This section finds the biaxial strain in the (0001) plane at which the elastic constant C12 of SrMg2N2 (P-3m1) comes to 46.22 GPa, within 1.00 GPa, using calculations with PBEsol in Quantum ESPRESSO 7.5. Calculations are available only at -0.8, 0, +0.8 and +1.6 %.

Starting at -0.8 %, the result is 60.04 GPa. At the first setting, which lies at the edge of the range, the value was too high. The search continues on the only side left, with 0 %, and the result is 52.82 GPa. The last two runs, joined by a straight line, point to about +0.73 %. The nearest setting on offer is +0.8 %. It gives 46.02 GPa. This meets the target of 46.22 GPa within the tolerance, which ends the search.

The runs are listed here in the order in which they were made.

| strain (%) | C12 (GPa) |
|---|---|
| -0.8 | 60.04 |
| 0 | 52.82 |
| 0.8 | 46.02 |